### A target maximum zone-centre phonon frequency without LO shift among crystals of space group P2/m

Sought: a crystal among 9 crystals of space group P2/m with a maximum zone-centre phonon frequency without LO shift of 231.7 cm⁻¹, to within 9.0 cm⁻¹. Calculations use PBE in SIESTA, one candidate after another. The following values of volume per atom for the candidates come from earlier calculations.

| candidate | volume per atom (Å³) |
|---|---|
| LaScF6 | 15.29 |
| NiPtMo2 | 14.58 |
| NbW2Mo | 16.50 |
| Li2HfNiS4 | 17.22 |
| ScCrMo2 | 15.78 |
| La4SeSO4 | 20.63 |
| NiPtRu2 | 13.66 |
| ZrCrMo2 | 16.17 |
| Mg5Hg | 21.79 |

Among crystals of space group P2/m, a larger volume per atom mostly goes with a higher maximum zone-centre phonon frequency without LO shift, according to earlier results. The choice of candidate follows this. First up is NbW2Mo, with a result of 256.5 cm⁻¹. That lies above the target. Choosing a smaller volume per atom leads to ScCrMo2, at 15.78 Å³, which gives 282.3 cm⁻¹. Against expectation, the value for ScCrMo2 moves off target. Other factors besides volume per atom play a part, and the search goes on. Since the value is too high, NiPtMo2 follows, with its smaller volume per atom of 14.58 Å³. The result is 229.4 cm⁻¹. Its result matches the target of 231.7 cm⁻¹ within the tolerance, and the search stops after three runs.